The transverse strain of CoW2B2 (Immm) is to be brought to -0.147 %, within 0.030 %. The required strain along [100] under uniaxial stress is found by runs with PBEsol, done in VASP. No settings other than -1, -0.5, +0.5 and +1 % can be used for the runs.

A first run at +1 % gives -0.297 %.

+0.5 % is chosen next. The reason is that the current value is too low and a crystal that is stretched in one direction usually shrinks across it. The run at +0.5 % gives -0.150 %. The result is close enough to -0.147 %, and the search is complete.